At which thickness of a hydrogen-capped film with (001) faces does the ionisation energy of Ge (diamond) reach 5.4 eV, within 0.1 eV? Calculations with PBE in GPAW are used to find it. Calculations are limited to 4.3, 8.6, 13 and 17.3 Å.

At 8.6 Å, the result is 4.9 eV.

The value is too low, and a single point gives no direction. A second run at 4.3 Å gives 5.5 eV. This meets the target: 4.3 Å gives 5.5 eV.